This search concerns TaNb3Bi2As2 (Pmm2): which strain along [001] under uniaxial stress gives a volume per atom of 19.929 Å³, within 0.020 Å³? Each run is a PBEsol calculation in VASP 6.6.1. Only the settings 0, +1.5, +3 and +4.5 % are available, so the search is limited to these values.

The search opens with a run at 0 %, which gives 19.798 Å³. Because stretching a crystal usually gives it more volume and the current value is too low, the next setting to try is +3 %. This yields 20.029 Å³. From the last two runs, a linear estimate points to +1.7 %. Rounding to the nearest available setting, we run at +1.5 % and obtain 19.917 Å³. The result matches the target within the tolerance, so we stop here.